At which biaxial strain in the (0001) plane does the volume per atom of TiMoN2 (P-6m2) reach 10.06 Å³, within 0.02 Å³? Calculations with CHGNet 0.3.0 in the chgnet package answer this. Calculations can be done at -0.8, 0, +0.8 and +1.6 % and at no other setting.

The first value, obtained at 0 %, is 9.97 Å³.

It is known that stretching a crystal usually gives it more volume. With the current value too low, the search continues at +1.6 %, which yields 10.18 Å³.

The last two runs, joined by a straight line, point to about +0.69 %. At +0.8 %, the nearest setting available, the result is 10.07 Å³.

This agrees with 10.06 Å³ to within the tolerance, and the search is complete.